**Thickness of a film with (110) faces and the band gap of HgTe (zinc blende)**

The task is to find the thickness of a film with (110) faces at which HgTe (zinc blende) has a band gap of 0.44 eV, to within 0.02 eV. Calculations with PBEsol, run in GPAW 26.7.0, are used for this. The setting can take only the values 6.9, 9.2, 11.5 and 13.8 Å, and each run uses one of these.

Starting at 9.2 Å, the calculation gives 0.65 eV. The result exceeds the target, but from one run alone the direction of change is unknown. A second run at 13.8 Å gives 0.32 eV. The target lies between the results at 9.2 Å and 13.8 Å, so the next run is at 11.5 Å, between the two. It gives 0.43 eV. The result lies within the tolerance of the target value, and the search stops after three runs.